**Selecting crystals that contain gallium by Young's modulus**

The target is a Young's modulus of 164.61 GPa, within 4.00 GPa, among 11 crystals that contain gallium. Each candidate is calculated in turn with MACE-MPA-0, using MACE 0.3.16.

Each candidate's formation energy, taken from earlier calculations, is shown in the following table.

| candidate | structure | formation energy (eV/atom) |
|---|---|---|
| Y4GaAgHg2 | R-3m | −0.490 |
| LiGaPb2O6 | P-31m | −1.258 |
| GaInTe2 | P4/mmm | −0.276 |
| Ga3InSb4 | P3m1 | −0.143 |
| AlGaCu2O4 | P312 | −1.826 |
| GaNi | CsCl type | −0.368 |
| Sc3Al2GaN6 | Cm | −1.382 |
| SmGa2FeNi | I-4m2 | −0.402 |
| AlGaSbAs | Pmm2 | −0.266 |
| Sc2GaInS6 | P-6m2 | −1.094 |
| AlGaAg2Te4 | I-4 | −0.357 |

Among crystals that contain gallium, a higher formation energy has mostly gone with a lower Young's modulus in earlier results, and the search uses this to choose. A first calculation, for SmGa2FeNi, yields 64.33 GPa. With the result too low, Sc3Al2GaN6 is chosen for its lower formation energy of −1.382 eV/atom. It returns 145.06 GPa. The value is below the target. A candidate with a lower formation energy, AlGaCu2O4 at −1.826 eV/atom, gives 165.09 GPa. Here the crystal that was looked for is found, and no further candidates are needed.